Goal: a mean nearest-neighbour distance of 2.895 Å, within 0.050 Å. Candidates: 13 crystals of space group Pm-3m. Method: MACE-MPA-0 in MACE, one candidate per run. The mean atomic mass is already known for each candidate. The table lists it.

```
candidate  mean atomic mass (u)
Cr3SnN                       58
YB6                          22
Mn4N                         47
Ba3PN                        91
Cd3HgO4                      75
ZrIn3N4                      61
Sc3InC                       52
Ge3PbTe4                    117
Na3TlTe3                     94
Ba3GeO4                      69
AlNi3C                       43
Ba3GeSe4                    100
Co4N                         50
```

Earlier results for crystals of space group Pm-3m show that a higher mean atomic mass mostly goes with a larger mean nearest-neighbour distance. This guides the choice.

1. First candidate: Ge3PbTe4. Result: 3.090 Å.
2. Since the result is too high, we choose a crystal with a lower mean atomic mass. This is Ba3GeSe4, at 100 u. Its result is 3.245 Å.
3. For Ba3GeSe4, the value moved the wrong way. The mean atomic mass alone does not decide the result. We continue. Since the result is too high, we choose a crystal with a lower mean atomic mass. This is Cd3HgO4, at 75 u. Its result is 2.411 Å.
4. A straight line through the last two results puts the target at a mean atomic mass of about 90 u. Of the remaining candidates, Ba3PN comes nearest (91 u). It gives 2.916 Å.

This is the crystal we wanted. It took four runs.